At which share of As replaced by P does the density of GaAlAs2 (Cm) reach 3.456 g/cm³, within 0.060 g/cm³? Calculations with r2SCAN in the unnamed code answer this. Runs are possible only at the following settings: 0, 33.3, 50, 83.3 and 100 %.

At 0 % the result is 4.485 g/cm³.

The result of the first run, made at an end of the range, is too high. Only settings on one side are left, and 33.3 % comes next, giving 4.103 g/cm³.

Taking the last two runs as a straight line, the target falls at about 90 %. The closest setting available, 83.3 %, yields 3.459 g/cm³.

That is close enough to the target, so the search stops here.

The following table collects the runs in the sequence in which they were performed.

```
share replaced (%)	density (g/cm³)
0	4.485
33.3	4.103
83.3	3.459
```